Among 13 crystals that contain sulfur, the aim is one with an effective electron mass of 0.170 mₑ, give or take 0.030 mₑ. The effective electron mass is calculated with PBE+D3 in SIESTA 5.4.2 for one candidate after another. For every candidate, the band gap is known from previous calculations:

| candidate | structure | band gap (eV) |
|---|---|---|
| In3Sb3SeS8 | Cm | 0.47 |
| ZnCd5Se4S2 | P3m1 | 0.85 |
| GaInS2 | R3m | 0.88 |
| BiSBr | Pnma | 1.75 |
| Ga4TeSeS2 | P3m1 | 0.40 |
| CsRb3Ga4S8 | C2 | 3.01 |
| Si2SnS6 | C2 | 1.23 |
| Mg4TeS3 | Pm | 2.14 |
| La2TeS2 | I4/mmm | 1.04 |
| Cd5HgSe4S2 | P3m1 | 0.40 |
| Al2SeS | P-6m2 | 1.33 |
| CuH4C5SN3 | P2_1 | 1.26 |
| Mg2CdHg2S5 | I-4m2 | 1.12 |

A useful pattern holds for crystals that contain sulfur in earlier results: a larger band gap mostly comes with a larger effective electron mass.

Starting with Al2SeS, the calculation gives 0.774 mₑ. Too high, then. Next is GaInS2, whose band gap of 0.88 eV is smaller, and it yields 0.155 mₑ. This crystal fits, and the search ends here.